The aim was to find, among 11 crystals of space group Cm, a crystal whose Young's modulus equals 81.7 GPa to within 10.0 GPa. Each candidate was calculated in turn using MACE-MPA-0 in MACE 0.3.16. The volume per atom of each candidate, as obtained in earlier calculations, appears in the table below.

```
candidate    volume per atom (Å³)
NbWSi3Ge                    14.41
TaW2N3                      10.22
Al4GaAsP4                   21.23
ScZnAu6                     17.79
TaNb3As4                    17.47
ZrHf5C3N3                   12.20
Nb3V2N5                     10.19
AlIn2BSbAs3                 25.36
AlIn2AsP2                   25.33
Al2GaIn2As5                 25.75
TaVCN                       10.19
```

The selection relied on a trend seen in earlier results for crystals of space group Cm, in which a larger volume per atom usually accompanies a lower Young's modulus.

The initial candidate was Al2GaIn2As5, whose Young's modulus came out at 70.5 GPa. The result lies below the target. The next candidate, AlIn2BSbAs3, has a smaller volume per atom (25.36 Å³) and gave 50.6 GPa. The result for AlIn2BSbAs3 moved away from the target, contrary to the rule of thumb, which indicates that the volume per atom is not the only factor. The search was nevertheless continued. To raise the value, a candidate with a smaller volume per atom was selected. AlIn2AsP2, with 25.33 Å³, gave 79.4 GPa. This crystal thus satisfies the target of 81.7 GPa and concludes the search.